This search looks for the biaxial strain in the (001) plane that gives Mg2As2O7 (C2/m) a density of 3.789 g/cm³. The tolerance is 0.009 g/cm³. Each run uses PBE in VASP. Settings are fixed in advance. They are -2, -1, 0, +1 and +2 %, and runs are possible at these only.

A first calculation at 0 % gives 3.813 g/cm³. The value so far is too high. It is known that stretching a crystal usually lowers its density. The next setting is therefore +2 %. It gives 3.728 g/cm³. The last two runs define a straight line. It meets the target near +0.6 %. The run is made at +1 %, the nearest setting, and gives 3.770 g/cm³. The target, 3.789 g/cm³, sits between two neighbouring settings. These are 0 % and +1 %. Each result is outside the tolerance. +1 % gives the nearer value, 3.770 g/cm³. Interpolating between them gives roughly +0.6 %.